Out of 13 crystals that contain lutetium, which one has a band gap of 1.4 eV within 0.2 eV? Candidates are calculated one at a time with HSEsol in VASP to answer this. Before these calculations, all structures had been relaxed with r2SCAN.

The mean atomic mass, known beforehand for all candidates, is given in the table below.

| candidate | mean atomic mass (u) |
|---|---|
| Lu2NbAlO7 (Cm) | 53 |
| LuScTa2O8 (Cm) | 59 |
| LuYV2O8 (I-4) | 41 |
| Lu2S3 (Pnma) | 89 |
| LaLuO3 (P3m1) | 72 |
| LuZnCuAs2 (P3m1) | 91 |
| LaLuAl2O6 (P-3m1) | 46 |
| Lu2AlGaO6 (Cm) | 54 |
| Lu2TiNbO7 (Cm) | 55 |
| LuTaO4 (C2/m) | 70 |
| LuCuHgAs2 (P3m1) | 118 |
| LuCdCuAs2 (P3m1) | 100 |
| LuVS4 (I4_1/amd) | 59 |

The choice of candidates is guided by earlier results for crystals that contain lutetium, in which a higher mean atomic mass has mostly gone together with a smaller band gap.

1. First up is Lu2AlGaO6, with a result of 5.0 eV.
2. The result is too high, so a crystal whose mean atomic mass is higher comes next. That is LuZnCuAs2 (91 u), which gives 0.5 eV.
3. The last two results, joined by a straight line, suggest a mean atomic mass of about 84 u. That makes Lu2S3 the next choice, with 89 u, and it returns 1.4 eV.

So Lu2S3 is the answer, giving 1.4 eV, and the search needed three runs.